# The biaxial strain in the (0001) plane needed for a given density of ZrHfN2 (R-3m)

For ZrHfN2 (R-3m), the task is to find the biaxial strain in the (0001) plane at which the density comes to 10.866 g/cm³, give or take 0.020 g/cm³. The runs were done with PET-OMAD-S in UPET. One thing to be aware of is that the setting cannot be varied freely. Runs are possible at -2.25, -1.5, -0.75 and 0 % and at no other values.

I started at −2.25 %, which gives 10.905 g/cm³. The current result is too high, and stretching a crystal usually lowers its density. Putting those two together, the next setting to try was −0.75 %. It gave 10.748 g/cm³.

Between −2.25 % and −0.75 % lies the target, and −1.5 % lies between them as well. At −1.5 % the value is 10.825 g/cm³. Neither −2.25 % nor −1.5 % gives a value within the tolerance, although the target of 10.866 g/cm³ lies between their results and they are adjacent settings. The closest is −2.25 %, with 10.905 g/cm³. A linear estimate places the target at about −1.88 %.

The table below collects all of these runs, in the sequence in which they were carried out.

| strain (%) | density (g/cm³) |
|---|---|
| −2.25 | 10.905 |
| −0.75 | 10.748 |
| −1.5 | 10.825 |